In this example, the question is which of 12 crystals of space group I-42m that contain selenium has an elastic constant C11 of 93 GPa, within 1 GPa. We calculate the elastic constant C11 for one candidate at a time, using PBEsol in the unnamed code. Here is the mean nearest-neighbour distance of every candidate, taken from earlier calculations:

\begin{tabular}{lr}
\hline
candidate & mean nearest-neighbour distance (Å) \\
\hline
Cu2AgAsSe4 & 2.404 \\
MgAg2SiSe4 & 2.410 \\
AlCd2AuSe4 & 2.487 \\
GaCd2AgSe4 & 2.499 \\
AlCd2AgSe4 & 2.488 \\
Mg2GaAgSe4 & 2.479 \\
AlAgHg2Se4 & 2.497 \\
Cu2AgPSe4 & 2.343 \\
Cu2HgSiSe4 & 2.376 \\
MgAg2SnSe4 & 2.580 \\
BaNa2SiSe4 & 2.546 \\
Mg2ZnCdSe4 & 2.501 \\
\hline
\end{tabular}

Since earlier results for crystals of space group I-42m that contain selenium show that a larger mean nearest-neighbour distance mostly comes with a lower elastic constant C11, the mean nearest-neighbour distance gives us a hint about where to look.

To start, we calculate MgAg2SnSe4 and obtain 60 GPa. That falls short, so the next candidate is Cu2AgAsSe4, with a smaller mean nearest-neighbour distance of 2.404 Å. Its result is 86 GPa. Next, we draw a straight line through the last two results. It meets the target near a mean nearest-neighbour distance of 2.357 Å, so we take Cu2AgPSe4, the closest remaining candidate at 2.343 Å, and get 93 GPa. With 93 GPa, Cu2AgPSe4 meets the target of 93 GPa. The search took three runs.